For Zr3HfO8 (P-42m), the biaxial strain in the (001) plane is adjusted until the band gap comes to 4.153 eV, within 0.020 eV. The band gap is calculated with PBEsol in VASP 6.6.1. Runs are available only at -1, 0, +1 and +2 %.

Run one is at 0 % and gives 4.079 eV. The value falls short of the target. With only one run the direction is unclear. At +1 %, the second run gives 3.871 eV. The last change took the value further from the target. The next setting is −1 %. There the value is 4.144 eV. No further runs are needed. The tolerance is met.